Which of 12 crystals of space group P-4m2 has a band gap of 4.929 eV, within 0.100 eV? To find out, we calculate the band gap of one candidate after another with PBE0@PBE in GPAW 26.7.0. The crystal structures used here had been relaxed beforehand with PBEsol.

Known values of the mean atomic mass for the candidates are collected in this table.

| candidate | mean atomic mass (u) |
|---|---|
| NbAlO4 | 30.6 |
| Be2TeS | 44.4 |
| ZnCd2HgS4 | 77.4 |
| Al2BiSb | 96.2 |
| ZnBeSe2 | 58.1 |
| YNbO4 | 41.0 |
| AlInAs2 | 72.9 |
| Na2MgZnAs2 | 47.6 |
| ZnCd2HgSe4 | 100.8 |
| CdZnS2 | 60.5 |
| ZnCd2HgTe4 | 125.1 |
| Al3GaAs2N2 | 41.1 |

For crystals of space group P-4m2, previous results indicate that the band gap is mostly smaller where the mean atomic mass is higher. This trend is used to choose candidates.

The first candidate is Al2BiSb, and its band gap comes out as 1.789 eV. The result lies below the target. We therefore move to a lower mean atomic mass and calculate NbAlO4 (30.6 u), which yields 4.997 eV. Since this is within the tolerance of the target, no further crystals need to be examined.